The aim here is to find the share of Si replaced by Al at which CuSiO3 (Pmma) has a lattice parameter a of 8.59 Å, within 0.01 Å. The calculations use rVV10 in the unnamed code. We only have calculations at 0, 8.33, 12.5 and 25 %, so those are the settings to choose from.

The search begins at 25 %, with a result of 8.50 Å. At the end of the range, the first run gave a value that is too low. That leaves settings on one side only. Next is 8.33 %, which gives 8.62 Å. From the last two runs, a linear estimate gives roughly 12.5 %. The next run is at 12.5 %, the nearest available, and gives 8.58 Å. That counts as a match for the target, and the search ends here after three runs.